### Which of the crystals of space group R3m has the wanted effective hole mass

Among 10 crystals of space group R3m, we look for an effective hole mass of 0.648 mₑ, within 0.030 mₑ. Calculations with r2SCAN+rVV10 in VASP 6.6.1 handle one candidate at a time. These calculations start from structures relaxed with PBE+D3(BJ).

The following table shows the band gap of each candidate. These values come from earlier calculations.

```
candidate      band gap (eV)
TaMo2SbO11               3.3
As4Te3S3                 0.4
InBi2SbS6                0.8
ScInTeSe2                0.4
BiSb3S6                  0.4
InSbTeSe2                0.4
MoTeSe                   0.6
WS2                      1.0
GaBP2                    0.5
Bi2Sb2Te2Se3S            0.7
```

For crystals of space group R3m, the band gap and the effective hole mass tend to rise together. Earlier results show that a larger band gap mostly means a larger effective hole mass. The search follows that hint. Starting with Bi2Sb2Te2Se3S, we get 0.149 mₑ. The result falls short. We turn to a crystal with a larger band gap: WS2, at 1.0 eV. Its result is 0.591 mₑ. This is below the target. A candidate with a larger band gap should help, and TaMo2SbO11 has one, at 3.3 eV. Its result is 2.411 mₑ. Here the search comes to an end. The results and the guiding rule suggest that the band gap of the wanted crystal lies between 1.0 eV and 3.3 eV. Every untried candidate lies outside that range. The best result, 0.591 mₑ, belonged to WS2. That closes the search after three runs.